Screening crystals that contain indium for a chosen shear modulus

To find the crystal among 12 crystals that contain indium whose shear modulus is 20.66 GPa, within 3.00 GPa, the candidates were calculated one by one with UPET at the PET-OMat-S level. The following table summarises the formation energy of each candidate as known from earlier calculations.

```
candidate	structure	formation energy (eV/atom)
Al2Ga3InN6	Cm	-0.70
AlGaInAs3	Pmm2	-0.33
Al2GaInNi4	Pmmm	-0.41
ThIn4C4	I4/m	0.73
ScGaInN3	C2/m	-0.52
In2Ir	antifluorite	-0.19
ZnInPt	Imma	-0.34
InNi2Cu	Amm2	-0.06
ZnInSiN3	Cc	-0.51
InCuSn2	P-3m1	0.02
AlGa2In2P5	Cm	-0.37
ScAlIn2N4	P2/c	-0.57
```

Since earlier results for crystals that contain indium show that a higher formation energy generally comes with a lower shear modulus, this was used as a guide in the search.

The first calculation was done for AlGaInAs3, and the result is 32.39 GPa. Because the last result is too high, In2Ir was taken next, as its formation energy of -0.19 eV/atom is higher, and the calculation gives 18.73 GPa. This is close enough to the target of 20.66 GPa, so this crystal is the one that was sought, found after two runs.